At which biaxial strain in the (0001) plane does the birefringence of LiAsO3 (R-3) come to -0.2371, within 0.0020? This was determined from PBEsol calculations performed in VASP. Runs are available at -1.6, -0.8, 0, +0.8 and +1.6 % and at no other settings.

The first run was performed at 0 % and gave -0.2268.

The value is too high, and one point alone does not indicate the direction of the trend. A second run at +0.8 % gave -0.2383.

With this value inside the tolerance, the search was concluded.

Interpolating the results, a value of exactly -0.2371 would be expected at approximately +0.717 %.